Volume per atom of Mo (bcc) against pressure, aiming for a target value

This search looks for the pressure giving Mo (bcc) a volume per atom of 15.350 Å³, with a tolerance of 0.030 Å³. Each run is an MEAM calculation in LAMMPS. Worth bearing in mind that runs are limited to 0, 2.5, 5 and 7.5 GPa.

Starting at 0 GPa, the result is 15.576 Å³.

Because pressure lowers the volume per atom, and the current value is too high, 5 GPa is the setting to try next. It gives 15.298 Å³.

Between 0 GPa and 5 GPa the value passes the target, so 2.5 GPa is tried next. Result: 15.434 Å³.

Neither 2.5 GPa nor 5 GPa is close enough, although 15.350 Å³ lies between their results and no setting exists in between. The nearer of the two is 5 GPa, at 15.298 Å³. A linear estimate gives roughly 4.0 GPa for the target.